This part of the data set records a search for the biaxial strain in the (11-20) plane that brings the density of LaCeH6 (R-3m) to 5.82 g/cm³, to within 0.02 g/cm³, using calculations with PET-OMat-S in UPET. Calculations in this data set can be run only at -3.6, -2.4, -1.2 and 0 %, and no intermediate settings are available.

The initial run is made at 0 % and gives 5.63 g/cm³.

The result up to here was too low. Given that stretching a crystal usually lowers its density, the appropriate next setting was −2.4 %, and it gave 5.83 g/cm³. That result lies close enough to the target of 5.82 g/cm³, and no further runs were needed.